We want the work function of Ni2Mo (Immm) to come to 4.964 eV, within 0.004 eV, and ask which thickness of a film with (110) faces achieves this. The answer comes from PBE calculations in CP2K 2026.2. The crystal structures used here had been relaxed beforehand with PBEsol. The choice is restricted to 4.2, 6.3, 8.4 and 10.5 Å, since these are the only settings at which a run can be made.

At 6.3 Å, the starting point, the result is 4.938 eV.

We are below the target, and one run cannot show the way. A second run, at 10.5 Å, gives 4.982 eV.

Since 6.3 Å and 10.5 Å bracket the target, the next run is at 8.4 Å, between the two. The result is 4.965 eV.

This meets the tolerance, and no further runs are needed.